Finding the share of Ge replaced by C that gives SiGe (zinc blende) a chosen lattice parameter a

The question here is at which share of Ge replaced by C the lattice parameter a of SiGe (zinc blende) reaches 5.207 Å, within 0.060 Å. I answered it with PBEsol calculations in GPAW. The calculations can only be done at 0, 25, 75 and 100 %.

The search begins at 100 %. Here the result is 4.364 Å. The first result, taken at the outermost setting, was under the target. The search can only move one way from there, so 25 % followed, giving 5.249 Å. This result is within the tolerance of the target. The search ends here.